This search looks for a crystal with a minimum direct gap of 0.93 eV, within 0.10 eV, among 12 crystals of three elements. Each candidate in turn gets an optB88-vdW calculation in SIESTA. Earlier calculations give the formation energy of each candidate, as listed below.

| candidate | structure | formation energy (eV/atom) |
|---|---|---|
| WMoS4 | R3m | −1.1825 |
| Al3Sb2As | I-4m2 | −0.3568 |
| HfSiC2 | P3m1 | −0.1779 |
| GaBiO3 | cubic perovskite | −1.5483 |
| ZnBeS2 | P3m1 | −1.0001 |
| Al3B5N8 | Imm2 | −1.0868 |
| HfSeS | P3m1 | −1.6608 |
| AlGa2As3 | P6_3mc | −0.4306 |
| Cs5Br2Cl3 | Immm | −2.3573 |
| Al4As3P | Amm2 | −0.6488 |
| ScAlN2 | P3m1 | −1.9259 |
| LiBiO3 | R-3 | −1.2987 |

Earlier results for crystals of three elements show that those with a higher formation energy mostly have a smaller minimum direct gap. This guides the choice of the next candidate.

The search begins with HfSeS. Its minimum direct gap comes out at 1.56 eV. This is too high, so the next candidate has a higher formation energy: LiBiO3, at −1.2987 eV/atom. It gives 0.84 eV. This crystal matches the target of 0.93 eV, so no further candidate is needed.